## Which of the crystals of four elements has the maximum atomic spin moment we need

Goal: find, among 14 crystals of four elements, a crystal whose maximum atomic spin moment is 1.120 μB give or take 0.100 μB. Method: LAK, code: VASP, one crystal per run. The crystal structures were relaxed beforehand with r2SCAN, not with the method used for these values.

Earlier calculations give the density of states near the Fermi level for each candidate, as listed below.

```
candidate,DOS within 0.2 eV of the Fermi level (states/eV per atom)
SrYFe2O5 (P4/mmm),0.147
KLaRu2O6 (Imm2),0.261
Sr2TaFeO6 (P4/mmm),0.105
La2TiFeO6 (Fm-3m),0.247
Ba2TiVO6 (P4/mmm),0.199
Sr2TiRuO6 (P4/mmm),0.134
InNi3Pd3Sn (Pmm2),0.538
InCoAgAu (F-43m),0.331
SrMnAuAs2 (I-4m2),0.254
FeRuSb2O6 (Cm),0.187
Ba2NbRuO6 (Fm-3m),0.335
InNi3Au3Sn (Pmm2),0.636
FeRuBi2O6 (Cm),0.218
SrMnAgAs2 (I-4m2),0.258
```

Among crystals of four elements, a higher density of states near the Fermi level mostly goes with a smaller maximum atomic spin moment, according to earlier results. This tells us where to look first. We start with InNi3Au3Sn, which gives 0.920 μB. The result is below the target. We move to a lower density of states near the Fermi level and pick InNi3Pd3Sn (0.538 states/eV per atom), which gives 1.100 μB. That is close enough to 1.120 μB, and this crystal is the one we were after.